This search targets a density of states near the Fermi level of 0.822 states/eV per atom (within 0.009 states/eV per atom) for IrW (Pmma), varying the thickness of a film with (001) faces. All runs use r2SCAN in VASP. Before the calculations, the structures were relaxed using PBE. Runs can be performed at 4.9, 9.7, 14.6 and 19.4 Å, but not at any intermediate setting.

Our first run is at 4.9 Å and gives 0.917 states/eV per atom.

A value that is too high at an end setting leaves only one direction open. Moving that way, we try 9.7 Å next and find 0.823 states/eV per atom. This is within the tolerance, so the search ends here after two runs.